# Ni3RuSi8 (Cmmm): tuning the strain normal to the plane through the biaxial strain in the (001) plane

For Ni3RuSi8 (Cmmm), the strain normal to the plane depends on the biaxial strain in the (001) plane. The aim is a strain normal to the plane of 1.00 %, within 0.10 %. We calculate it with PBEsol in VASP. Calculations are available only at the following settings: -1, -0.5, +0.5 and +1 %.

At -0.5 %, the starting point, the value is 0.49 %. So far the result is too low. It is known that a crystal that is stretched in a plane usually gets thinner across it. The search therefore moves to -1 %. The value there is 0.97 %. The target of 1.00 % is thus met. The search required two runs.